SiO2 (P3_121): setting the density by share of Si replaced by Ti

At which share of Si replaced by Ti does the density of SiO2 (P3_121) reach 2.50 g/cm³, within 0.02 g/cm³? We answer this with PBEsol calculations in VASP. Only the settings 0, 33.3, 66.7 and 100 % are available for runs.

Starting at 66.7 %, the result is 2.30 g/cm³.

That is too low, and one run does not show which way to go, so a second run is made at 33.3 %. It gives 2.50 g/cm³.

With this result inside the tolerance, the search is complete.